We seek the biaxial strain in the (001) plane that brings the band gap of AlInCdO4 (Imma) to 1.455 eV. The tolerance is 0.010 eV. Calculations use PBE in Quantum ESPRESSO. Calculations are available only at 0, +1.5, +3 and +4.5 %.

The search begins at +4.5 %, with a result of 1.196 eV. The search began at an end of the available settings. That result falls short of the target. The next candidate is +3 %, on the only side left. It yields 1.266 eV. A straight line through the last two runs reaches the target at about -1.0 %. The nearest available setting is 0 %. It gives 1.450 eV. This is within the tolerance of the target, so the search stops.

The following table gives every run in sequence.

| strain (%) | band gap (eV) |
|---|---|
| 4.5 | 1.196 |
| 3 | 1.266 |
| 0 | 1.450 |